Finding the strain along [001] under uniaxial stress that gives FeNi (P4/mmm) the wanted volume per atom

At what strain along [001] under uniaxial stress does the volume per atom of FeNi (P4/mmm) come to 10.365 Å³ (within 0.004 Å³)? To find out, we ran LDA calculations in GPAW 26.7.0. The available settings are 0, +1, +2 and +3 %, and no others can be run.

The first result, at 0 %, is 10.333 Å³. The value so far is too low. Since stretching a crystal usually gives it more volume, the next setting to try is +1 %, and it gives 10.362 Å³. The target of 10.365 Å³ is met within the tolerance, and the search ends here.